Using PBEsol in VASP 6.6.1, we calculate the volume per atom of 13 crystals that contain aluminium one after the other until one reaches 29.60 Å³ within 0.80 Å³.

Before any calculation, we have the mean atomic mass of every candidate, as follows.

| candidate | structure | mean atomic mass (u) |
|---|---|---|
| ScAlGa2P4 | I2_12_12_1 | 41.91 |
| Al2PN | R-3m | 24.74 |
| Mg2AlGa3O8 | Cm | 29.48 |
| Mg5Al3 | Amm2 | 25.31 |
| CeAlSn | I4_1md | 95.27 |
| Al3CoIr2 | C2/m | 87.39 |
| BaHfAl6Ni4 | P6/mmm | 59.37 |
| AlAgHg2Te4 | I-42m | 130.80 |
| Sr5AlCd4 | P4/mmm | 91.47 |
| Al3GaTeSeS2 | P1 | 52.67 |
| AlIn4Sb2As3 | Cm | 95.45 |
| AlFe3Ni3Sb | Amm2 | 61.54 |
| AlB2N3 | P-4m2 | 15.10 |

Among crystals that contain aluminium, a higher mean atomic mass mostly goes with a larger volume per atom, as earlier results show. The search uses this relation to choose its candidates.

A first calculation, for AlAgHg2Te4, returns 32.18 Å³. Too high a value calls for a lower mean atomic mass. With 95.45 u, AlIn4Sb2As3 fits, and its calculation yields 29.47 Å³. This crystal matches the target 29.60 Å³ and ends the search after two runs.